Using UPET with PET-OMAD-S, we searched for the pressure that brought the density of MgZnPI (P3m1) to 3.92 g/cm³, within a tolerance of 0.04 g/cm³. Only the settings 0, 2, 4 and 8 GPa were available for the calculations.

The search began at 0 GPa, which gave 3.70 g/cm³. The next step followed from the fact that pressure raises the density. Given that the value so far was too low, 2 GPa was evaluated and produced 3.93 g/cm³. The result was accordingly accepted as matching the target of 3.92 g/cm³, and the search was stopped.